Crystals of space group I4/mcm: screening by maximum zone-centre phonon frequency without LO shift

Target maximum zone-centre phonon frequency without LO shift: 261.9 cm⁻¹, within 30.0 cm⁻¹. Candidates: 12 crystals of space group I4/mcm. Calculated one by one, MACE-MPA-0, MACE.

Each candidate's mean atomic mass is already available. Here it is.

| candidate | mean atomic mass (u) |
|---|---|
| ScAlO3 | 24 |
| CaRuO3 | 38 |
| In2Cu | 98 |
| Zr2Ni | 80 |
| CaZrO3 | 36 |
| Ca3TiO5 | 28 |
| LuGaO3 | 59 |
| YScO3 | 36 |
| Na2Au | 81 |
| SrRuO3 | 47 |
| Nb2Ni | 82 |
| CdPbSe2 | 119 |

For crystals of space group I4/mcm, a higher mean atomic mass mostly goes with a lower maximum zone-centre phonon frequency without LO shift. That is from earlier results. We use it to pick the next candidate. First calculation, Ca3TiO5: 808.8 cm⁻¹. Over target, so higher mean atomic mass next. Candidate Nb2Ni, mean atomic mass 82 u. Result: 251.9 cm⁻¹. The crystal we looked for is found. The search ends.